Finding the biaxial strain in its plane at which CrFeBr6 (single layer) reaches the wanted ionisation energy

The question was what biaxial strain in its plane brings the ionisation energy of CrFeBr6 (single layer) to 6.22 eV, give or take 0.01 eV. I searched for the answer with revPBE in Quantum ESPRESSO. Before these calculations I had relaxed the crystal structures with PBEsol. The settings available to me are -1.6, -0.8, 0, +0.8 and +1.6 %, and nothing in between.

The first calculation was at 0 %. It came out at 6.25 eV. That is too high, and from one run I couldn't tell which way to go, so I tried -1.6 % next. It gave 6.17 eV.

From a linear estimate based on the last two results, the target should lie near -0.60 %. I ran the closest available setting, -0.8 %, and got 6.22 eV. That falls within the tolerance, so I did not need further runs. It took three runs in all.